Among 12 films with (100) faces, one with an ionisation energy of 4.329 eV ± 0.200 eV is sought. Each candidate is calculated in turn, using WC in SIESTA 5.4.2.

The table below lists the mean nearest-neighbour distance of every candidate, taken from earlier calculations.

```
candidate        crystal structure                     film  mean nearest-neighbour distance (Å)
NaZnSb(100)                 P4/nmm                    4.4 Å                               2.7712
Y2Si3N4O3(100)             P-42_1m                    7.6 Å                               1.7380
KAuS(100)                     Cmcm                   12.5 Å                               2.6107
TiO2(100)                   rutile                   13.9 Å                               1.8742
Cs4PF(100)                  Pmn2_1                    5.7 Å                               2.8420
In3As2N(100)                  Imm2                    6.0 Å                               2.3213
ZnHgF4(100)                      –   10 Å, F at the surface                               2.0630
AlIn2N3(100)                     –  10 Å, In at the surface                               1.9791
LiCuO2(100)                   C2/m                   10.0 Å                               1.9016
GaIn2P3(100)                 I-4m2                    8.1 Å                               2.4580
LiAg2Br3(100)                 Cmmm                    8.4 Å                               2.7722
Mg3ZnCd2O6(100)                  –  13 Å, Cd at the surface                               2.1061
```

Earlier results for films with (100) faces show that those with a larger mean nearest-neighbour distance mostly have a lower ionisation energy. This guides the choice of candidates.

The search begins with In3As2N(100), which gives 5.011 eV. A candidate with a larger mean nearest-neighbour distance should bring the value down. The next one is GaIn2P3(100), whose mean nearest-neighbour distance is 2.4580 Å, and it gives 5.075 eV. For GaIn2P3(100) the result moved the wrong way. This shows that mean nearest-neighbour distance alone does not determine the outcome. The search continues. A candidate with a larger mean nearest-neighbour distance should bring the value down. The next one is KAuS(100), whose mean nearest-neighbour distance is 2.6107 Å, and it gives 4.467 eV. This crystal satisfies the search for 4.329 eV. Total: three runs.